This entry follows a search among 10 films with (11-20) faces for an electron affinity of 3.770 eV, to within 0.090 eV. Each candidate was calculated in turn with HSE06@PBE in GPAW 26.7.0. Be aware that the structures were not relaxed with the same method. The relaxation was done earlier with PBE.

Earlier calculations give the following values of band gap for the candidates.

| candidate | crystal structure | film | band gap (eV) |
|---|---|---|---|
| CaHCl(11-20) | P6_3/mmc | 7.7 Å | 4.7 |
| LiCl(11-20) | wurtzite | 13.7 Å | 7.1 |
| Ga3AlN4(11-20) | P3m1 | 8.0 Å | 3.0 |
| GaAlSb2(11-20) | R3m | 8.8 Å | 1.2 |
| MgZnTe2(11-20) | P3m1 | 8.9 Å | 3.0 |
| Mg3Se2S(11-20) | P3m1 | 8.3 Å | 3.8 |
| ZnBeSe2(11-20) | P3m1 | 7.7 Å | 3.6 |
| ZnHgS2(11-20) | R3m | 4.0 Å | 2.8 |
| ZnBeTeS(11-20) | R3m | 3.9 Å | 4.1 |
| MgZn2SeS2(11-20) | P3m1 | 5.9 Å | 3.5 |

Within films with (11-20) faces, the band gap and the electron affinity have mostly moved in opposite directions in earlier results: a larger band gap, a smaller electron affinity. That helps decide where to look.

The first candidate is ZnBeSe2(11-20), whose electron affinity comes out at 2.952 eV.

That is too low, so a crystal with a smaller band gap comes next: ZnHgS2(11-20), with a band gap of 2.8 eV. It gives 3.844 eV.

The search is finished: this is the crystal that was sought, found after two runs.